Which of 10 films with (111) faces reaches a work function of 3.94 eV, within 0.06 eV, is settled by calculation. With r2SCAN in the unnamed code, the candidates are treated one at a time. The following table gives, for each candidate, the mean nearest-neighbour distance obtained in earlier calculations.

| candidate | crystal structure | film | mean nearest-neighbour distance (Å) |
|---|---|---|---|
| Ta9Nb2(111) | – | 10 Å, Nb at the surface | 2.73 |
| Mg2Sc6O(111) | Fm-3m | 5.2 Å | 2.41 |
| Th3Y(111) | Cu3Au type | 8.6 Å | 3.49 |
| Rb2SbCl6(111) | Fm-3m | 5.8 Å | 2.72 |
| YB6(111) | Pm-3m | 7.0 Å | 1.80 |
| Al3Sb2(111) | – | 12 Å, Sb at the surface | 2.85 |
| NaPb3(111) | Cu3Au type | 8.4 Å | 3.37 |
| Ir(111) | fcc | 13.3 Å | 2.69 |
| Sc6In2O(111) | Fm-3m | 10.3 Å | 2.43 |
| YPb3(111) | Cu3Au type | 8.5 Å | 3.29 |

Earlier results for films with (111) faces show that those with a larger mean nearest-neighbour distance mostly have a smaller work function. This guides the choice of the next candidate.

1. For Ta9Nb2(111), the first candidate, the calculation gives a work function of 3.71 eV.
2. This is too low, so the next candidate should have a smaller mean nearest-neighbour distance: Sc6In2O(111), with a mean nearest-neighbour distance of 2.43 Å. It gives 3.90 eV.

This crystal satisfies the search, which ends here after two runs.